## Finding the biaxial strain in the (001) plane that gives ZrTiPb2O6 (I4mm) its target in-plane stress

We look for the biaxial strain in the (001) plane that gives ZrTiPb2O6 (I4mm) an in-plane stress of 4.51 GPa, to within 0.40 GPa, using PET-OMAD-S in UPET. We can run the calculations only at -2, -1, +1 and +2 %.

At +1 % the calculation returns 2.20 GPa.

The value so far is too low. Since more stretching needs more tensile stress, the next run moves to +2 %, which gives 4.44 GPa. The result falls within the tolerance, and the search ends.